# Control of minimum direct gap in Li2AgCl3 (Immm) by biaxial strain in the (100) plane

For Li2AgCl3 (Immm), we seek the biaxial strain in the (100) plane that yields a minimum direct gap of 3.56 eV to within 0.01 eV, by means of PBEsol calculations in SIESTA. Runs are available exclusively at 0, +0.8, +1.6 and +2.4 %, and no intermediate settings were examined.

The first calculation, at 0 %, gives 3.63 eV.

With the extreme setting yielding an excessive value in the first run, the remaining candidates all lie on a single side. The subsequent calculation at +0.8 % returns 3.57 eV.

The target is reproduced within the tolerance, and the search terminates at this point.